Question: at which strain along [010] under uniaxial stress does the volume per atom of ZrTiH2 (Pmmm) reach 11.82 Å³, within 0.01 Å³? Answered with RPBE calculations in the unnamed code. The available settings are 0, +1, +2 and +3 %, and no runs can be made at other values.

Run 1 at +2 % yields 11.92 Å³. The last result is too high, and stretching a crystal usually gives it more volume. The next run therefore uses +1 % and gives 11.87 Å³.

On a straight line through the last two runs, the target falls at about 0.0 %. The run at 0 %, closest to that, gives 11.82 Å³. This is within the tolerance, so the search ends.